This search looks for the share of Ni replaced by Rh that brings the lattice parameter c of AlNi2Cu (Pmm2) to 5.3097 Å within 0.0100 Å, using UPET 0.3.1 with PET-OMat-S. Calculations are possible at 0, 25, 50, 75 and 100 %, and at no other settings.

At 50 %, the first calculation comes out at 5.1667 Å.

Too low so far. A second run at 25 % will show which direction to take, and it gives 5.1203 Å.

The step took us in the wrong direction, so the next run is at 75 %, on the opposite side. The result is 5.2311 Å.

Still short of the target after a step in the right direction. At 100 %, further along, the value is 5.3073 Å.

This is within the tolerance of the target, so the search stops here.

The runs described above are collected below in the order they were made.

```json
[
  {"share replaced (%)": 50, "c (Å)": 5.1667},
  {"share replaced (%)": 25, "c (Å)": 5.1203},
  {"share replaced (%)": 75, "c (Å)": 5.2311},
  {"share replaced (%)": 100, "c (Å)": 5.3073}
]
```